## Which biaxial strain in the (001) plane gives the mean nearest-neighbour distance we want for Cd3SeS2 (C2/m)

For Cd3SeS2 (C2/m) we search for the biaxial strain in the (001) plane that gives a mean nearest-neighbour distance of 2.6379 Å within 0.0020 Å. Each run is a PBEsol calculation in VASP. Runs are possible only at -3.6, -2.4, -1.2 and 0 %.

We start at 0 % and get 2.6758 Å.
Our last value was too high, and since stretching a crystal usually moves its atoms apart, we know where to look next. The run at -2.4 % gives 2.6368 Å.
This is within the tolerance, and the search is complete after two runs.
If we interpolate between the runs, the setting for exactly 2.6379 Å comes out near -2.33 %.